Among 16 crystals that contain tin, one is sought whose band gap is 1.15 eV, within 0.06 eV. Each candidate is calculated in turn, using PBEsol in CP2K 2026.2. Earlier calculations give the mean nearest-neighbour distance for every candidate. They are listed below.

| candidate | structure | mean nearest-neighbour distance (Å) |
|---|---|---|
| BaCdSn2 | Amm2 | 3.15 |
| Sn5PbSe6 | C2/m | 3.01 |
| Au3Sn | I4/mmm | 2.97 |
| Hf2GeSn3N8 | Pm | 1.99 |
| Sn2TeS | P4/mmm | 3.06 |
| ZrSiGe4Sn2 | Pm | 2.56 |
| MgCdGeSnO6 | R3 | 2.00 |
| Ta2Sn2O7 | Fd-3m | 2.07 |
| Zn4SiSnO8 | F-43m | 1.90 |
| BaSrZrSnO6 | Pmmm | 2.25 |
| Ge3Sn2TeSe2S2 | Cm | 2.65 |
| Si5GeSnC5 | R3 | 1.96 |
| SiSn | P3m1 | 2.54 |
| Ag2SnF6 | P-31m | 2.12 |
| VCoSn | half-Heusler | 2.50 |
| SiSn7 | P3m1 | 2.78 |

The choice is guided by earlier results. For crystals that contain tin, those with a larger mean nearest-neighbour distance mostly show a smaller band gap. The search begins with BaCdSn2, which gives 0.00 eV. This is too low. So the next candidate should have a smaller mean nearest-neighbour distance. It is ZrSiGe4Sn2, with a mean nearest-neighbour distance of 2.56 Å. It gives 0.00 eV. Since this is too low, Si5GeSnC5 is chosen next. Its mean nearest-neighbour distance, 1.96 Å, is smaller. It gives 1.60 eV. A linear estimate from the last two results places the target near a mean nearest-neighbour distance of 2.13 Å. The closest remaining candidate is Ag2SnF6 (2.12 Å). It gives 0.58 eV. By a linear estimate, the target needs a mean nearest-neighbour distance of about 2.03 Å. Among the remaining crystals, MgCdGeSnO6 is closest (2.00 Å). It gives 1.11 eV. So this crystal meets the target of 1.15 eV. The search stops.